**Determination of the strain along [111] under uniaxial stress that yields a prescribed density in Sr2LiReO6 (Fm-3m)**

For Sr2LiReO6 (Fm-3m), the strain along [111] under uniaxial stress giving a density of 6.274 g/cm³ within 0.006 g/cm³ is searched for, using r2SCAN+SOC as implemented in the unnamed code. The settings considered here are restricted to 0, +1, +2 and +3 %.

The search is begun at 0 %, where 6.384 g/cm³ is found. It is known that stretching a crystal usually lowers its density. With the current value too high, the calculation was therefore repeated at +2 %, which yielded 6.310 g/cm³. A straight line through the last two runs reaches the target at about +3.0 %. The nearest available setting, +3 %, gives 6.272 g/cm³. With this value, the target of 6.274 g/cm³ is met within the tolerance, so the search was ended after three runs.